# Biaxial strain in the (100) plane as a control on the strain normal to the plane of NiAg2Hg (C2/m)

For NiAg2Hg (C2/m), the question is which biaxial strain in the (100) plane yields a strain normal to the plane of 3.48 % within 0.30 %. Calculations with MACE-MPA-0, carried out in MACE 0.3.16, provide the answer. Calculations are available only at the following settings: -1.6, -0.8, +0.8 and +1.6 %.

We begin at -0.8 %, where the calculation yields 1.43 %. The current value is too low, and the physics offers a clear guide here: a crystal that is stretched in a plane usually gets thinner across it. Following this, the search turns to -1.6 %, where the value is 3.44 %. With the result now inside the tolerance, the search ends. It required two runs in all.